Here is how I searched 12 crystals of two elements for a band gap of 1.6 eV, to within 0.1 eV. Each candidate was calculated separately with PBE+D3(BJ) in Quantum ESPRESSO 7.5. I should mention that the geometries were relaxed beforehand with PBEsol. Here are the candidates with their mean atomic mass, which I had beforehand:

```json
[
  {"candidate": "Sn3C5", "structure": "P-43m", "mean atomic mass (u)": 52},
  {"candidate": "GaP", "structure": "zinc blende", "mean atomic mass (u)": 50},
  {"candidate": "NaS", "structure": "P-62m", "mean atomic mass (u)": 28},
  {"candidate": "AgAu2", "structure": "Cmmm", "mean atomic mass (u)": 167},
  {"candidate": "SbS2", "structure": "C2/c", "mean atomic mass (u)": 62},
  {"candidate": "BaS", "structure": "rock salt", "mean atomic mass (u)": 85},
  {"candidate": "AlP", "structure": "zinc blende", "mean atomic mass (u)": 29},
  {"candidate": "SiS2", "structure": "P3_221", "mean atomic mass (u)": 31},
  {"candidate": "InAu3", "structure": "Fmmm", "mean atomic mass (u)": 176},
  {"candidate": "SiO2", "structure": "P3_121", "mean atomic mass (u)": 20},
  {"candidate": "BP", "structure": "zinc blende", "mean atomic mass (u)": 21},
  {"candidate": "AgAu", "structure": "NiAs type", "mean atomic mass (u)": 152}
]
```

Among crystals of two elements, a higher mean atomic mass has mostly gone with a smaller band gap in earlier results. I let that steer which candidate to try. For Sn3C5, my first calculation, I got 0.0 eV. As the last result was too low, the search moved to a lower mean atomic mass and took SiO2 (20 u), giving 5.8 eV. A straight line through the last two results puts the target at a mean atomic mass of about 43 u. Of the crystals left, GaP comes nearest (50 u), and it gave 1.6 eV. So this is the crystal I was looking for, and I stopped after three runs.